# Identifying a crystal with a specified volume per atom among crystals that contain oxygen

Calculations with r2SCAN in the unnamed plane-wave code were used to find which of 11 crystals that contain oxygen has a volume per atom of 18.0 Å³, within 0.3 Å³. We calculated one candidate at a time. The following table lists the mean atomic mass, which is known for every candidate.

| candidate | structure | mean atomic mass (u) |
|---|---|---|
| KSc2TaO6 | P4mm | 41 |
| Ba2MgTeO6 | Fm-3m | 52 |
| W2CO | Cc | 99 |
| SrCaTi2O6 | Cmmm | 32 |
| YCd4SbO4 | P4/mmm | 72 |
| Cs2O | Pnnm | 94 |
| Sc2ZnO4 | spinel | 31 |
| Sc2GeSnO7 | Cm | 36 |
| W2MoO9 | Cmmm | 51 |
| LuAl3O6 | R3 | 35 |
| LiAgB2O4 | I-4 | 25 |

In earlier results for crystals that contain oxygen, crystals whose mean atomic mass is higher mostly have a larger volume per atom. We rely on this trend when selecting candidates. For the first candidate, SrCaTi2O6, the volume per atom came out as 11.6 Å³. With the result below the target, we turned to W2MoO9, whose mean atomic mass of 51 u is higher. It yielded 14.9 Å³. A linear estimate based on the last two results points to a mean atomic mass of about 69 u. The next candidate was therefore YCd4SbO4, at 72 u, which gave 17.9 Å³. It is therefore the crystal that was looked for. The search required three runs.